The question considered here is at which strain along [001] under uniaxial stress the volume per atom of Hg5TeSe4 (I-4m2) reaches 31.956 Å³, to within 0.010 Å³. It is answered by calculations with PET-OMat-S in UPET 0.3.1. Only the settings -3, -2, -1 and 0 % are accessible to calculation.

The search begins at 0 %, where the value obtained is 32.016 Å³.
The value obtained so far is too high. Since stretching a crystal usually gives it more volume, the next run is made at -2 %, which gives 31.885 Å³.
A linear estimate from the last two results places the target near -0.9 %. The run is therefore made at -1 %, the closest setting available, and yields 31.955 Å³.
The deviation from the target is within the tolerance, and the search ends here.